## Setting the volume per atom of NiPtGe2 (Pmn2_1) by biaxial strain in the (001) plane

The aim is to find the biaxial strain in the (001) plane at which NiPtGe2 (Pmn2_1) has a volume per atom of 14.908 Å³ within 0.010 Å³, using WC calculations in SIESTA. Runs are available only at -1, -0.5, 0, +0.5 and +1 %.

The first run, at +1 %, gives 15.091 Å³. The last result is too high. Given that stretching a crystal usually gives it more volume, the search continues with 0 %. The result there is 14.969 Å³. The last two results, joined by a straight line, point to about -0.50 %. We run the nearest available setting, -0.5 %, and obtain 14.913 Å³. The search is complete after three runs, since this value is within the tolerance.